What pressure puts the band gap of CdTe (zinc blende) at 0.75 eV? Within 0.01 eV is good enough. We try settings one by one with PBEsol in Quantum ESPRESSO. The choices are 0, 1, 2, 3 and 4 GPa. Those are the only settings we can run.

First run: 0 GPa. Result: 0.62 eV.

Too low at the extreme setting. So we can drop that end and look only the other way. 1 GPa is next. The result is 0.69 eV.

The straight line through the last two results reaches the target near 1.9 GPa. So next is 2 GPa, the closest we have. That gives 0.75 eV.

That is within the tolerance. We stop here.